This section determines the biaxial strain in the (001) plane that brings the density of InPTe2S2 (C2) to 4.439 g/cm³, to within 0.008 g/cm³, using PBE+D3(BJ) as implemented in VASP 6.6.1. Calculations are available only at the settings -3, -2, -1 and 0 %.

A first calculation at 0 % gives a value of 4.394 g/cm³.

The value so far is too low. Since stretching a crystal usually lowers its density, the next run used −1 %, which gave 4.441 g/cm³.

This is close enough to the target of 4.439 g/cm³, and the search stops.